# Which of the crystals that contain magnesium has the required volume per atom

This search covers 11 crystals that contain magnesium. The goal is a volume per atom of 27.1 Å³ within 0.6 Å³, and candidates are calculated one after another using PET-OMAD-S in UPET. Each candidate's mean atomic mass is known beforehand and appears in the table below.

\begin{tabular}{lr}
\hline
candidate & mean atomic mass (u) \\
\hline
MgZnO2 (Cmmm) & 30.4 \\
MgCd2S3 (Immm) & 57.6 \\
Mg4Ag4SbAs3 (P-43m) & 72.9 \\
MgCdHgTe3 (Imm2) & 120.0 \\
LiMgSn (P6\_3/mmc) & 50.0 \\
MgTlH3 (cubic perovskite) & 46.3 \\
Mg4PNCl2 (I-4m2) & 26.6 \\
Mg3Cd5Hg2Se8S2 (Pm) & 86.6 \\
MgCl2 (rutile) & 31.7 \\
MgTe2 (Pa-3) & 93.2 \\
MgBi (WC type) & 116.6 \\
\hline
\end{tabular}

We rely on a trend seen earlier for crystals that contain magnesium: where the mean atomic mass is higher, the volume per atom is mostly larger as well. This helps decide which candidate comes next. We start with MgCl2. It gives 21.6 Å³. Since the value is too low, the next choice is MgCd2S3, whose mean atomic mass of 57.6 u is higher. It yields 19.0 Å³. With MgCd2S3, the value moved further from the target, which the rule of thumb did not predict. Mean atomic mass alone is not enough, so we keep searching. Since the value is too low, the next choice is MgTe2, whose mean atomic mass of 93.2 u is higher. It yields 28.6 Å³. According to a straight line through the two most recent results, the target corresponds to a mean atomic mass of about 87.6 u. The candidate closest to this value is Mg3Cd5Hg2Se8S2, with 86.6 u, and it produces 26.9 Å³. That result is within the tolerance, so this crystal is the one sought.